The task is to find the share of V replaced by Cr at which V (bcc) has a maximum zone-centre vibration frequency of 327.9 cm⁻¹, within 2.0 cm⁻¹, using PBEsol in Quantum ESPRESSO 7.5. Calculations are available only at the following settings: 0, 25, 50 and 75 %.

At 75 %, the first run yields 333.0 cm⁻¹.
A value that is too high at an extreme setting leaves one direction open. The search moves to 25 %, which gives 297.7 cm⁻¹.
Between 25 % and 75 % the target is crossed, so 50 % is tried next, with a result of 323.9 cm⁻¹.
The target of 327.9 cm⁻¹ falls between the results for 50 % and 75 %, which are neighbours among the available settings. Neither result is within the tolerance, so the search ends without a match. The nearest value, 323.9 cm⁻¹, comes from 50 %, and linear interpolation places the target at about 61 %.

The following table gives every run in order of execution.

| share replaced (%) | max. vibration at Γ (cm⁻¹) |
|---|---|
| 75 | 333.0 |
| 25 | 297.7 |
| 50 | 323.9 |